Among 10 crystals that contain sodium, a crystal with an elastic constant C33 of 419.1 GPa, within 6.0 GPa, is sought. Calculations with PBE in GPAW are carried out for one candidate after another. Values of the mean nearest-neighbour distance from earlier calculations are given below for all candidates.

| candidate | structure | mean nearest-neighbour distance (Å) |
|---|---|---|
| NaSnP | P6_3mc | 2.739 |
| NaCuF2 | P4/mmm | 2.277 |
| NaCuBr2 | P4/mmm | 2.837 |
| RbNaHI | P4mm | 2.682 |
| NaCuI2 | P4/mmm | 3.053 |
| NaLiSc2Se4 | P4/mmm | 2.691 |
| NaCuCl2 | P4/mmm | 2.680 |
| Na2TaNbO6 | P4/mmm | 2.147 |
| Na3ICl2 | P-3m1 | 2.950 |
| Na2Li2SeS | R3m | 2.708 |

For crystals that contain sodium, earlier results indicate that the elastic constant C33 mostly falls as the mean nearest-neighbour distance rises. Candidates were therefore chosen on this basis.

The calculation for the first candidate, NaCuF2, yields 97.1 GPa. The last value lies below the target. Moving to a smaller mean nearest-neighbour distance, Na2TaNbO6 (2.147 Å) is calculated, and 422.4 GPa is obtained. The target of 419.1 GPa is matched within the tolerance by this crystal, and the search was closed after two runs.